The aim is to find, among 9 films with (10-10) faces that contain antimony, one with a surface energy of 0.534 J/m² (tolerance 0.010 J/m²). Each candidate is calculated in turn with PET-OMAD-S in UPET 0.3.1. For reference, here is the mean nearest-neighbour distance of every candidate, taken from earlier calculations:

| candidate | crystal structure | film | mean nearest-neighbour distance (Å) |
|---|---|---|---|
| LiSbTe2(10-10) | P-3m1 | 7.4 Å | 2.845 |
| AlSb(10-10) | wurtzite | 7.5 Å | 2.619 |
| In6Sb5P(10-10) | P-3m1 | 3.7 Å | 2.898 |
| PtSb(10-10) | NiAs type | 14.6 Å | 2.723 |
| NaSnSb(10-10) | P6_3mc | 3.7 Å | 2.864 |
| Al2Ga3InSb6(10-10) | P31m | 13.1 Å | 2.651 |
| GaSb(10-10) | wurtzite | 14.9 Å | 2.623 |
| CaHgSb(10-10) | P-62m | 13.8 Å | 3.010 |
| PtSb2(10-10) | P-3m1 | 10.4 Å | 2.625 |

Earlier results for films with (10-10) faces that contain antimony show that those with a larger mean nearest-neighbour distance mostly have a lower surface energy. That guides the choice here.

First candidate: CaHgSb(10-10), with a surface energy of 0.314 J/m². The result is too low. LiSbTe2(10-10), whose mean nearest-neighbour distance is 2.845 Å and so smaller, gives 0.222 J/m². The result for LiSbTe2(10-10) moved away from the target, against the rule of thumb, so mean nearest-neighbour distance is not the only factor. Since the value is too low, a smaller mean nearest-neighbour distance is needed. AlSb(10-10), with 2.619 Å, gives 0.533 J/m². That is close enough to 0.534 J/m² to be within the tolerance, so this crystal is the one sought.